At which thickness of a film with (11-20) faces does the minimum direct gap of HfSiC2 (P3m1) reach 2.698 eV, to within 0.030 eV? Calculations with GLLB-SC in GPAW are used to find out. The crystal structures had been relaxed beforehand with another method, r2SCAN. Runs are possible at 5, 6.7, 8.4 and 10.1 Å and at no other settings.

We begin at 6.7 Å, which gives 2.597 eV.

The value is too low. A single run cannot tell us in which direction to move, so we try 8.4 Å next, which gives 2.599 eV.

We are closer but not yet there. A run further on, at 10.1 Å, yields 2.685 eV.

The result falls within the tolerance, so no further runs are needed. In all, three runs were made.